# Dependence of the change in volume per atom of Al3Ga3Bi2Sb3As (Cm) on the pressure

The aim here is to find the pressure that gives Al3Ga3Bi2Sb3As (Cm) a change in volume per atom of -5.755 % within 0.300 %. All calculations were done with PBE in VASP 6.6.1. Only 1.5, 3, 4.5 and 6 GPa can be used as settings.

At 6 GPa, the first calculation yields -9.972 %. The value from the first run, taken at an end of the range, was too low. The settings left to try all lie on the same side of it. Of these, 3 GPa is next, with a result of -5.752 %. This falls within the tolerance, which ends the search after two runs.